Our search covers 13 crystals that contain arsenic. The target is a minimum optical phonon frequency of 125 cm⁻¹ with a tolerance of 2 cm⁻¹. Each step is one calculation with PET-OMat-S in UPET 0.3.1. We start from values found in earlier calculations. The following table gives the bulk modulus for each candidate.

| candidate | structure | bulk modulus (GPa) |
|---|---|---|
| PdAs2 | C2/c | 75 |
| CsFeNiAs2 | I-4m2 | 39 |
| Al2AsP | Pm | 74 |
| In3AsP2 | P-4m2 | 54 |
| Al5As2P3 | Cm | 76 |
| Na2MnCoAs2 | P-4m2 | 41 |
| CsCu4As3 | P4/mmm | 37 |
| Cu3AsP | Pmm2 | 86 |
| Na2NiAs2 | Cmcm | 31 |
| AlGa3SbAs3 | Pm | 55 |
| Na4Cr4As3P | Pmm2 | 42 |
| Fe6GeAs | R-3m | 160 |
| PtAs2 | Pa-3 | 139 |

Earlier results for crystals that contain arsenic show that those with a higher bulk modulus mostly have a higher minimum optical phonon frequency. We use this to guide the choice. Our first calculation is for Na4Cr4As3P. The minimum optical phonon frequency is 92 cm⁻¹. The value is below the target. We therefore choose Cu3AsP, which has a higher bulk modulus of 86 GPa, and obtain 76 cm⁻¹. The result for Cu3AsP moved away from the target, against the rule of thumb. So the bulk modulus is not all that matters. The search goes on. We are below the target, so the next crystal should have a higher bulk modulus. Fe6GeAs fits, with 160 GPa, and gives 125 cm⁻¹. That is close enough to 125 cm⁻¹, and the search ends with this crystal.